## The maximum zone-centre phonon frequency without LO shift of MgTiO3 (C2/m) as a function of biaxial strain in the (001) plane

Calculations with MACE-MPA-0+D3(BJ) in MACE serve to find the biaxial strain in the (001) plane that brings the maximum zone-centre phonon frequency without LO shift of MgTiO3 (C2/m) to 794 cm⁻¹, to within 3 cm⁻¹. Calculations are available only at 0, +1.5, +3 and +4.5 %, so the answer must be chosen from these settings.

At 0 %, the starting point, the result is 847 cm⁻¹. A value above the target at the extreme first setting leaves only the settings on one side. Of these, +1.5 % comes next and yields 828 cm⁻¹. The last two points, joined by a straight line, meet the target at roughly +4.2 %. The closest available setting is +4.5 %, with a result of 794 cm⁻¹. The result is within the tolerance, which ends the search after three runs.